At which biaxial strain in the (0001) plane does the mean nearest-neighbour distance of ZnSnN2 (R3m) reach 2.043 Å, within 0.001 Å? This is answered with PBEsol calculations in VASP. Only the following settings can be run: -2, -1, 0, +1 and +2 %.

Run 1 is at 0 %. It gives 2.039 Å. So far the result is too low. From physics we know that stretching a crystal usually moves its atoms apart. Following that, the next run is at +2 %, which gives 2.048 Å.

A linear estimate through the two latest runs points to about +0.9 %. Taking the nearest setting, +1 %, we obtain 2.043 Å. The run at +1 % gives 2.043 Å, close enough to 2.043 Å. The search is finished after three runs.